Selecting, from crystals of space group Cm, a crystal of given minimum optical phonon frequency

Which of 15 crystals of space group Cm has a minimum optical phonon frequency of 30.1 cm⁻¹, within a tolerance of 5.0 cm⁻¹? To answer this, the minimum optical phonon frequency of individual candidates is calculated in turn with PET-OMAD-S in UPET. Each candidate is listed below together with its mean atomic mass, which is already known.

```
candidate	mean atomic mass (u)
Al4Sb2AsP	57.17
Al3GaO6	24.67
Ge3SnS4	58.10
TiTa2Nb2C5	65.56
Ga5AsP4	54.74
Na2MgSnSe3S	57.25
Zn6Se5S	68.27
AlGa2In3N6	49.58
Ga3In3Sb5N	98.04
Si5Ge6Sn	57.91
TaAl7CuW2	72.82
HfWO5	63.19
Nb3V3CN5	42.80
In3SbAs2	102.68
GaB2SbN2	40.19
```

As earlier results for crystals of space group Cm show, those with a higher mean atomic mass mostly have a lower minimum optical phonon frequency, and this relationship informs the order in which candidates are examined.

Starting with HfWO5, the calculated minimum optical phonon frequency is 68.4 cm⁻¹.

The result is above the target, which points to a crystal with a higher mean atomic mass. For TaAl7CuW2, with a mean atomic mass of 72.82 u, the value obtained is 99.0 cm⁻¹.

This departs from the rule of thumb: the result for TaAl7CuW2 lies further from the target, so factors other than the mean atomic mass must also play a part. To lower the result, a candidate with a higher mean atomic mass is selected, namely In3SbAs2 (102.68 u). It yields 30.6 cm⁻¹.

The result matches the target of 30.1 cm⁻¹ within the tolerance, so this crystal is identified as the one sought.